**Solution: picking one of the crystals that contain beryllium with a set density**

Sought is a crystal among 13 crystals that contain beryllium whose density lies within 0.100 g/cm³ of 2.981 g/cm³. Calculations use PET-OMat-S+D3(BJ) in UPET 0.3.1, one candidate after another.

For all candidates, the mean atomic mass is given below:

```
candidate,mean atomic mass (u)
BeBrCl (Pban),41.46
BeCd5SeS5 (Cm),67.53
BeO (wurtzite),12.51
RbBe2BO3F2 (R32),22.26
BeCd2Te2Se (P3m1),94.67
Be2SbI (P3m1),66.67
Be2Cd3Se4S (I-4m2),70.32
Zn2BeSeS2 (P3m1),47.14
BeCd3Se4 (P-43m),82.77
Zn4BeCdHg2Te4Se4 (Fmm2),100.65
Zn3BeSeS3 (R3m),47.54
BaBeTe2 (P3m1),100.39
Be2CdHgS4 (P3m1),57.41
```

Guide for the choice: in earlier results for crystals that contain beryllium, the density is mostly higher where the mean atomic mass is higher.

Starting with Be2Cd3Se4S, the result is 5.165 g/cm³.

That is too high, so a crystal with a lower mean atomic mass comes next: BeO, with a mean atomic mass of 12.51 u. It gives 3.013 g/cm³.

That matches the target of 2.981 g/cm³, and the search stops after two runs.